Finding the strain along [100] under uniaxial stress that gives SiGeN2O (Cc) a chosen minimum direct gap

Task: find the strain along [100] under uniaxial stress that brings the minimum direct gap of SiGeN2O (Cc) to 3.751 eV. The result may deviate by 0.020 eV. We compute with PBE in VASP. Only the following settings can be computed: -2, -1, 0, +1 and +2 %.

At 0 %, the first run yields 3.658 eV.

The value is too low. With one run, the direction is unclear. We add a run at -1 %, with result 3.741 eV. This matches the target of 3.751 eV within the tolerance. The search ends after two runs.